**Finding the strain along [001] under uniaxial stress at which BP (zinc blende) reaches a target volume per atom**

The question: at which strain along [001] under uniaxial stress does the volume per atom of BP (zinc blende) reach 11.471 Å³, within 0.009 Å³? We answer it with r2SCAN+rVV10 calculations in VASP. Runs are possible only at -2.4, -1.6, -0.8 and 0 %.

First run: 0 %. Result: 11.595 Å³. The value so far is too high. Since stretching a crystal usually gives it more volume, the next setting is -0.8 %. It gives 11.536 Å³. From the last two runs, a linear estimate gives about -1.68 %. The closest setting we can use is -1.6 %. This gives 11.477 Å³. This is within the tolerance. The search ends after three runs.